This search looks for the biaxial strain in the (110) plane at which the band gap of Sr2HfTiO6 (I4/m) comes to 2.97 eV, within 0.01 eV. Each run uses rSCAN in VASP 6.6.1. All structures come from an earlier relaxation with PBEsol. Only the values 0, +1, +2 and +3 % can be sampled in the calculations.

We start at 0 %. The result is 3.19 eV. Run one used the outermost setting, and the value came out too high. The remaining settings are all on one side. The search moved to +2 %. This run gave 3.05 eV.

The last two runs, joined by a straight line, point to about +3.1 %. At +3 %, the nearest available setting, the result is 2.98 eV. This meets the target of 2.97 eV within the tolerance. The search ends.

The table below lists all runs in the order in which they were made.

| strain (%) | band gap (eV) |
|---|---|
| 0 | 3.19 |
| 2 | 3.05 |
| 3 | 2.98 |